Among 11 crystals of space group I4mm, one with an elastic constant C13 of 97.73 GPa (tolerance 3.00 GPa) is sought. Candidates are calculated one after the other with PET-MAD-S 1.6 in UPET 0.3.1. Previous calculations have established the mean nearest-neighbour distance of each candidate. These values are collected here.

| candidate | mean nearest-neighbour distance (Å) |
|---|---|
| Hf2TiC2N | 2.22 |
| AlGaInAs3 | 2.54 |
| ZrHf2Nb2N5 | 2.23 |
| ZrHfCu | 2.81 |
| ScIrSi3 | 2.44 |
| Cu2AgAuSn2 | 2.70 |
| AlGaInSb3 | 2.74 |
| AlGaInN3 | 2.00 |
| HfTiNbN3 | 2.15 |
| AlGaInP3 | 2.44 |
| Mg5TeSe2S2 | 2.60 |

Earlier results for crystals of space group I4mm show that those with a larger mean nearest-neighbour distance mostly have a lower elastic constant C13. This guides the choice of the next candidate. We start with Hf2TiC2N, which gives 70.85 GPa. To bring the value up, we go to a smaller mean nearest-neighbour distance. The candidate AlGaInN3, at 2.00 Å, gives 116.27 GPa. A straight line through the last two results places the target at a mean nearest-neighbour distance of about 2.09 Å. The closest remaining candidate is HfTiNbN3 (2.15 Å), which gives 98.65 GPa. It matches the target of 97.73 GPa within the tolerance, and the search stops after three runs.